Finding the number of layers that gives Ge2SeS (Pmc2_1) a chosen band gap

For Ge2SeS (Pmc2_1), I searched for the number of layers that gives a band gap of 1.28 eV within 0.02 eV, using calculations with rVV10 in the unnamed plane-wave code. Runs were possible only at 1, 2, 3 and 4 layers, so I had to choose from these values.

My first run, at 4 layers, gave 0.96 eV. Since I had started at one end of the range and the result was too low, I could only move in one direction. I chose 3 layers next, and it gave 1.11 eV.

The last step went the right way but not far enough, so I went further on to 1 layer. This gave 1.44 eV. One of the runs at 1 layer and 3 layers was above the target and the other below, so I chose 2 layers between them and got 1.28 eV. Because this result is within the tolerance of the target, I did not need any further runs.